Band gap across crystals that contain sulfur: looking for a match

Goal: among 10 crystals that contain sulfur, one with a band gap of 3.6 eV, within 0.1 eV. I run PBE0 in VASP on the candidates one after the other. The structures are not relaxed at this level. I took them from a PBEsol relaxation done beforehand. For each candidate I already have the mean atomic mass:

| candidate | structure | mean atomic mass (u) |
|---|---|---|
| Cd4TeSeS2 | P3m1 | 90.04 |
| BaNa2S2 | P-3m1 | 49.49 |
| CuInS2 | P3m1 | 60.62 |
| ZnHgTeS | P3m1 | 106.41 |
| CdHgTeS | P3m1 | 118.16 |
| SiGe2S6 | C2 | 40.63 |
| Si2GeS6 | C2 | 35.68 |
| Zn5TeSeS3 | Imm2 | 62.97 |
| BaHfSO2 | P4/mmm | 75.98 |
| Zn2SeS | Pmn2_1 | 60.45 |

Among crystals that contain sulfur, a higher mean atomic mass has mostly gone with a smaller band gap in earlier results, so I let that guide the choice.

I started with CdHgTeS and got 0.6 eV.

The result is below the target, so I picked Zn2SeS, with a lower mean atomic mass of 60.45 u. Result: 3.5 eV.

This is within tolerance, so the search ends here after two runs.